Using PBE in the unnamed plane-wave code, I calculated the width of the top valence band for one candidate at a time, to find which of 11 crystals that contain gallium reaches 1.92 eV within 0.10 eV. For each candidate, the shortest interatomic distance has been calculated previously and is given in the following table.

```
candidate           shortest distance (Å)
GaN (P4_2/mnm)                      1.938
GaAs (zinc blende)                  2.488
Ga2O3 (C2/m)                        1.858
GaN (Pm-3n)                         1.970
GaN (wurtzite)                      1.967
Ga2O3 (corundum)                    1.952
GaP (zinc blende)                   2.384
InGaZnO4 (R3m)                      1.938
Ga2O3 (Cc)                          1.803
GaN (zinc blende)                   1.970
CdGa2Se4 (I-4)                      2.455
```

In earlier results for crystals that contain gallium, the shortest interatomic distances and widths of the top valence band mostly rise together, a larger shortest interatomic distance going with a larger width of the top valence band. I used this when choosing among the candidates.

Starting with GaN (zinc blende), I obtained a width of the top valence band of 3.50 eV. That is too high, so I took a crystal with a smaller shortest interatomic distance next: Ga2O3 (C2/m), with a shortest interatomic distance of 1.858 Å. It gave 0.63 eV. That is too low, so I took a crystal with a larger shortest interatomic distance next: GaN (wurtzite), with a shortest interatomic distance of 1.967 Å. It gave 2.67 eV. This value is too high. A smaller shortest interatomic distance was called for, so I chose GaN (P4_2/mnm), at 1.938 Å, which gave 1.85 eV. The search can stop here, as this crystal matches the target value, 1.92 eV.